**How the pressure can be chosen to give GdCoAgB2 (I-4m2) a set lattice parameter c**

Using PET-OMat-S in UPET, we search for the pressure at which the lattice parameter c of GdCoAgB2 (I-4m2) equals 8.97 Å to within 0.01 Å. The only settings at which we can run the calculation are 0, 4, 8, 12 and 16 GPa.

We begin at 16 GPa, where the calculation yields 8.93 Å. We know that pressure usually shortens the lattice parameters. With the current value too low, this points us toward 8 GPa, and the run there gives 9.03 Å. A straight line through the last two runs reaches the target at about 12.8 GPa. The nearest available setting is 12 GPa, which gives 8.97 Å. The result therefore lies close enough to the target of 8.97 Å, and we stop after three runs.